For Sn2Se6C (C222), which pressure gives a density of 4.3 g/cm³, within 0.1 g/cm³? I find out by running PBEsol calculations in GPAW 26.7.0. I can only run the calculations at 0, 1.5, 3, 4.5 and 6 GPa, so the answer must be picked from these settings.

At 0 GPa, the first result is 4.1 g/cm³. The current result is too low. I use the fact that pressure raises the density to choose the side, and run 1.5 GPa. The result is 4.3 g/cm³. This meets the target of 4.3 g/cm³ within the tolerance, and the search stops.